**Finding the share of Ge replaced by Ti that gives GeO2 (P3_121) a set formation energy**

For GeO2 (P3_121), the share of Ge replaced by Ti that gives a formation energy of -1.59 eV/atom, within 0.07 eV/atom, is sought with PBEsol calculations in GPAW. Only the settings 0, 33.3, 66.7 and 100 % are available for runs.

Starting at 100 % gives -2.98 eV/atom. The first run sat at the edge of the settings and fell short. Only one side is left to try. 33.3 % comes next and yields -2.08 eV/atom.

Not far enough yet. Continuing to 0 % gives -1.63 eV/atom. That meets the target of -1.59 eV/atom within tolerance. The search stops here, after three runs.